## Screening crystals of space group R3m that contain sulfur by band gap

We look for a crystal with a band gap of 1.341 eV within 0.050 eV among 9 crystals of space group R3m that contain sulfur. Each candidate gets its own AM05 calculation in Quantum ESPRESSO. We take the crystal structures from an earlier relaxation with PBEsol. We start from the known mean atomic mass of all candidates:

| candidate | mean atomic mass (u) |
|---|---|
| Hg5Se2S3 | 125.71 |
| Pb5Se4S | 138.39 |
| MgCd3Se2S2 | 72.95 |
| Hg2Pb3SeS4 | 123.00 |
| MgHg3Se2S2 | 106.02 |
| Hg5Se4S | 135.09 |
| Cd5Se2S3 | 81.62 |
| MgZn3Se2S2 | 55.31 |
| Cd2Pb3SeS4 | 105.36 |

To choose candidates, we use a trend from earlier results: among crystals of space group R3m that contain sulfur, a higher mean atomic mass mostly comes with a smaller band gap.

1. The first candidate is Hg2Pb3SeS4, and its band gap comes out as 0.000 eV.
2. We need a lower mean atomic mass and take MgZn3Se2S2, with 55.31 u. It returns 1.581 eV.
3. A straight line through the last two results places the target at a mean atomic mass of about 65.59 u. Among the remaining candidates, MgCd3Se2S2 comes nearest, with 72.95 u, and gives 0.873 eV.

The search uses three runs in total. Its results and its guiding rule narrow the mean atomic mass down to the range between 55.31 u and 72.95 u. The list of untried candidates contains nothing in that range, so we end the search with MgZn3Se2S2 as the closest case, at 1.581 eV.